## Finding the volume per atom that gives PbSe (zinc blende) a target band gap

The task is to find the volume per atom at which PbSe (zinc blende) has a band gap of 0.46 eV, within 0.02 eV. Calculations with LDA in VASP provide the answer. You can run the calculation only at 33.439, 37.656, 38.933 and 39.238 Å³.

You start at 37.656 Å³ and obtain 0.29 eV. The result falls short of the target. A second run at 33.439 Å³ shows the direction and gives 0.00 eV. A linear estimate from the last two runs points to about 40.13 Å³. You take the closest setting, 39.238 Å³, and get 0.45 eV. That meets the target within the tolerance. The search ends here, after three runs.